Finding the strain along [111] under uniaxial stress at which ZnS (zinc blende) reaches a target mean nearest-neighbour distance

We now ask at which strain along [111] under uniaxial stress the mean nearest-neighbour distance of ZnS (zinc blende) reaches 2.3206 Å, to within 0.0005 Å, and we answer this with calculations using PBE+D3(BJ) in ABINIT. The only settings at which we can run the calculation are -0.75, 0, +0.75 and +1.5 %.

We begin at 0 %, where the calculation yields 2.3270 Å.

We know that stretching a crystal usually moves its atoms apart. With the current value too high, this points us toward -0.75 %, and the run there gives 2.3209 Å. Since this is within the tolerance of the target, the search ends at this point.